**Minimum direct gap of Cd4TeSe2S (Cm) as a function of strain along [010] under uniaxial stress**

AM05 calculations with SIESTA locate the strain along [010] under uniaxial stress giving Cd4TeSe2S (Cm) a minimum direct gap of 0.41 eV (tolerance 0.01 eV). The underlying crystal structures were obtained by relaxation with PBE. Calculations are available only at -3, -2, -1 and 0 %.

We begin at 0 % and obtain 0.49 eV.

An end setting was tried first, and its result exceeded the target. Settings on one side are left, so −1 % is run next, yielding 0.44 eV.

Linear estimation puts the target at about −1.6 %. The nearest setting available is −2 %, giving 0.39 eV.

Settings −2 % and −1 % are neighbours whose results enclose the target of 0.41 eV. Neither is within tolerance, so no setting qualifies. The closest result, 0.39 eV, comes from −2 %. A linear estimate places the target at about −1.6 %.